The question is which share of Se replaced by Te brings the lattice parameter b of Ga4Se3S (Cm) to 3.764 Å, within 0.020 Å. Calculations with r2SCAN+D3(BJ)-ATM in the unnamed plane-wave code answer it. The available settings are limited to 0, 33.3, 66.7 and 100 %.

First run, at 0 %: 3.718 Å.

The first run used the setting at one end of the range, and its value came out too low. That leaves only the settings on one side, so 66.7 % is tried next. It gives 3.893 Å.

Bracketed by 0 % and 66.7 %. The run at 33.3 % gives 3.806 Å.

No setting meets the tolerance. The target 3.764 Å lies between the results of the neighbouring settings 0 % and 33.3 %, but neither is close enough. The closest is 33.3 %, at 3.806 Å. Linear interpolation between the two reaches the target at about 17 %.

Runs, in order of execution:

| share replaced (%) | b (Å) |
|---|---|
| 0 | 3.718 |
| 66.7 | 3.893 |
| 33.3 | 3.806 |